Our target is an ionisation energy of 5.93 eV, within 0.10 eV, among 16 films that contain nitrogen. Candidates are calculated one at a time with HSE06@PBE in GPAW. Before the calculations reported here, each structure was relaxed with PBEsol.

We start from the band gap values of the candidates, which earlier calculations have already provided.

| candidate | crystal structure | film | band gap (eV) |
|---|---|---|---|
| B10As2P3N5(11-20) | – | 7 Å, As at the surface | 1.119 |
| Al3InN4(11-20) | P3m1 | 6.4 Å | 2.616 |
| AlGaInN3(100) | P2_1 | 4.9 Å | 1.935 |
| Si2GeN4(010) | P2_1/m | 4.5 Å | 1.914 |
| GaBN2(11-20) | R3m | 8.6 Å | 3.373 |
| ZnGeN2(010) | Pna2_1 | 9.6 Å | 3.002 |
| Ca3AsN(001) | Pnma | 6.6 Å | 1.133 |
| Ga3AlN4(010) | Cm | 6.3 Å | 3.314 |
| MgSiN2(11-20) | R3m | 9.2 Å | 2.877 |
| AlIn5N6(10-10) | P31m | 15.6 Å | 1.354 |
| ZnSiN2(100) | Pna2_1 | 13.1 Å | 3.541 |
| Ga4InN5(10-10) | – | 14 Å, In at the surface | 1.580 |
| BN(110) | zinc blende | 14.0 Å | 3.977 |
| ZrNF(001) | P2_1/c | 7.9 Å | 2.387 |
| GaAlN2(110) | P4/mmm | 10.4 Å | 1.843 |
| ZrSiN2F2(010) | Fdd2 | 9.8 Å | 4.229 |

Earlier work on films that contain nitrogen shows that their band gap and ionisation energy mostly rise together: a larger band gap tends to mean a higher ionisation energy. This informs our choice. We begin with B10As2P3N5(11-20), whose ionisation energy comes out at 5.23 eV. The value lies below the target, so we move to Ga4InN5(10-10), whose larger band gap of 1.580 eV should help. It gives 5.56 eV. Drawing a straight line through the last two points, we expect the target at a band gap of roughly 2.097 eV. AlGaInN3(100), at 1.935 eV, is the nearest of those remaining and gives 5.94 eV. This is close enough to 5.93 eV to satisfy the tolerance, and we take this crystal as the result.